Of 11 crystals that contain titanium, I want the one whose density of states near the Fermi level is 0.201 states/eV per atom, within 0.030 states/eV per atom. Calculations with revTPSS in VASP 6.6.1 are done for one candidate at a time.

For each candidate, the table below lists the mean nearest-neighbour distance from earlier calculations.

| candidate | structure | mean nearest-neighbour distance (Å) |
|---|---|---|
| ZrTiN2 | P4/mmm | 2.21 |
| TiNbCN | R3m | 2.16 |
| Ti2WSi2 | P4/mbm | 2.46 |
| TiAlNi2 | Heusler | 2.52 |
| KTiSn2O6 | Amm2 | 2.02 |
| TiNi2Sn | Heusler | 2.62 |
| HfTiCN | P3m1 | 2.20 |
| Ti2VWSi4 | Pmmm | 2.51 |
| Ti3In | Cu3Au type | 2.91 |
| Ti2NbSi4Ge2 | C222 | 2.55 |
| TiC | P6_3/mmc | 2.08 |

The choice is guided by earlier results for crystals that contain titanium. In these, crystals with a larger mean nearest-neighbour distance mostly also have a higher density of states near the Fermi level. I start with TiNi2Sn, which gives 0.635 states/eV per atom. That is too high, so the next candidate should have a smaller mean nearest-neighbour distance: TiNbCN, with 2.16 Å. It gives 0.340 states/eV per atom. Since the value is too high, a smaller mean nearest-neighbour distance is needed. KTiSn2O6 has 2.02 Å and gives 0.209 states/eV per atom. That matches the target of 0.201 states/eV per atom, and the search stops after three runs.